For SrCuTeF (P4/nmm), the strain along [100] under uniaxial stress is sought that yields a maximum zone-centre phonon frequency without LO shift of 281.88 cm⁻¹, with a tolerance of 0.80 cm⁻¹. Answers are obtained from PBEsol calculations carried out with the unnamed plane-wave code. In the present work, only the settings -2.4, -1.2, 0, +1.2 and +2.4 % were accessible to calculation.

A first calculation is made at 0 %, giving 268.00 cm⁻¹. The first value is below the target, and a single point cannot show the trend. A run at -1.2 % therefore follows, giving 275.22 cm⁻¹. A linear estimate based on the last two runs places the target near -2.3 %. The closest available setting is -2.4 %, which yields 282.05 cm⁻¹. The result agrees with the target of 281.88 cm⁻¹ within the tolerance, which concludes the search.

The runs described above are listed below in the order in which they were carried out.

| strain (%) | max. phonon at Γ, no LO shift (cm⁻¹) |
|---|---|
| 0 | 268.00 |
| -1.2 | 275.22 |
| -2.4 | 282.05 |